Which of 9 crystals of space group C2 has an effective electron mass of 1.497 mₑ, within 0.050 mₑ? I calculate the effective electron mass candidate by candidate with LDA in VASP. For the structures, I used those obtained earlier by relaxation with PBE.

From earlier calculations I already have the minimum direct gap for every candidate:

\begin{tabular}{lr}
\hline
candidate & minimum direct gap (eV) \\
\hline
Si3Se2O4 & 2.464 \\
Ge3Se2O4 & 1.033 \\
Si3Ge3N8 & 2.700 \\
ScAlSi2O7 & 4.500 \\
YScSi2O7 & 4.682 \\
Sn3Se2O4 & 0.736 \\
ScGaSi2O7 & 3.882 \\
ScInSi2O7 & 3.332 \\
SrAg4PbO4 & 1.910 \\
\hline
\end{tabular}

I guide the choice by a trend seen in earlier results for crystals of space group C2: those with a larger minimum direct gap mostly have a larger effective electron mass.

For the first candidate, YScSi2O7, the result is 1.873 mₑ. Since the result exceeds the target, I choose ScGaSi2O7, with a smaller minimum direct gap of 3.882 eV. It yields 0.613 mₑ. Drawing a straight line through the last two results gives a minimum direct gap of about 4.443 eV for the target. Of those left, ScAlSi2O7 is closest, at 4.500 eV. The result is 1.485 mₑ. This is the crystal sought. The search is complete.